## Search of crystals of two elements for a given density

Search across 12 crystals of two elements. Target density: 4.799 g/cm³ ± 0.500 g/cm³. Each candidate is run with PBE in VASP. Candidates with their known mean atomic mass:

```
candidate,mean atomic mass (u)
CsCl (rock salt),84.18
Sn3Sb2 (P-3m1),119.93
Ta3N (P-3m1),139.21
HfH (P6/mmm),89.75
Ta2Al3 (P6/mmm),88.57
ZnS (Cmmm),48.72
AuPd (WC type),151.69
B2C3 (P-6m2),11.53
Ta2H (F-43m),120.97
SrBr3 (P4/mmm),81.83
Ge2S (Pnnm),59.11
AlN (Pnma),20.49
```

The choice follows a trend seen before in crystals of two elements. A higher mean atomic mass there mostly means a higher density.

Starting with Ta2Al3, the density comes out as 5.902 g/cm³.

This is too high, so a crystal with a lower mean atomic mass comes next: SrBr3, whose mean atomic mass is 81.83 u. It gives 4.599 g/cm³.

Match found after two runs: this is the crystal that was sought.